**Adjusting the biaxial strain in the (0001) plane to reach a target in-plane stress in WS2 (P6_3/mmc)**

The question was at which biaxial strain in the (0001) plane the in-plane stress of WS2 (P6_3/mmc) comes to 2.21 GPa, within 0.60 GPa. I answered it by calculations with PET-OMat-S+D3(BJ) in UPET 0.3.1. Runs are possible only at the following settings: -2, -1, +1 and +2 %.

The calculation at -2 %, the first of the series, gave -5.94 GPa. It is known that more stretching needs more tensile stress. As the value was too low, the next run used -1 %, and the result was -2.83 GPa. A linear estimate from the last two runs places the target at about +0.6 %. I ran the nearest available setting, +1 %, and obtained 2.63 GPa. As this is within the tolerance, no further runs were needed. The search took three runs in total.